**A worked search: band gap across crystals of space group R-3c that contain oxygen**

We have 11 crystals of space group R-3c that contain oxygen and want one whose band gap is 1.06 eV, give or take 0.20 eV. The band gap is calculated with VASP at the rSCAN level, one crystal at a time. A separate method, PBEsol, was used to relax the crystal structures before these calculations were run. For every candidate we already know the mean atomic mass, as shown in the following table.

| candidate | mean atomic mass (u) |
|---|---|
| Al2O3 | 20.4 |
| LaGaO3 | 51.3 |
| Bi2O3 | 93.2 |
| Cr2O3 | 30.4 |
| KBe2BO3F2 | 17.1 |
| Y2O3 | 45.2 |
| LiBiO3 | 52.8 |
| V2O3 | 30.0 |
| LaAlO3 | 42.8 |
| Ga2O3 | 37.5 |
| CaCO3 | 20.0 |

We can use earlier results for crystals of space group R-3c that contain oxygen here: those with a higher mean atomic mass mostly have a smaller band gap, so this guides the choice.

The search starts with KBe2BO3F2, for which we obtain 6.84 eV.

That is too high, so we pick a crystal with a higher mean atomic mass: LiBiO3, whose mean atomic mass is 52.8 u. It gives 0.93 eV.

This lies within the tolerance, so we have found our crystal after two runs.